Of 12 crystals that contain gallium, we looked for one with a maximum zone-centre phonon frequency without LO shift of 368.9 cm⁻¹ to within 9.0 cm⁻¹, calculating the maximum zone-centre phonon frequency without LO shift with PET-OMAD-S in UPET 0.3.1 for one candidate at a time.

The table gives the mean atomic mass of each candidate, known in advance.

```
candidate          mean atomic mass (u)
GaAlSb2 (Cm)                       85.1
BaSrGa10 (P6/mmm)                  76.8
GaAgTe2 (I-42d)                   108.2
TiVGa5 (Pmc2_1)                    63.9
Ga3BiP2 (I-4m2)                    80.0
Al3Ga2SbAs4 (R3m)                  64.2
GaBiS3 (R3c)                       75.0
GaIn3Sb4 (P-43m)                  112.7
GaIn3Sb4 (P3m1)                   112.7
Al2GaIn2P5 (Cm)                    50.8
Al3Ga3InN7 (Cm)                    35.9
GaGeSbTe4 (I-4m2)                 110.6
```

In earlier results for crystals that contain gallium, the maximum zone-centre phonon frequency without LO shift was mostly lower when the mean atomic mass was higher. The candidates were chosen with this in mind. We started with GaBiS3, which gave 317.9 cm⁻¹. Since the result was too low, we chose Al3Ga2SbAs4, with a lower mean atomic mass of 64.2 u. It gave 364.5 cm⁻¹. This was the crystal being looked for, and the search ended there.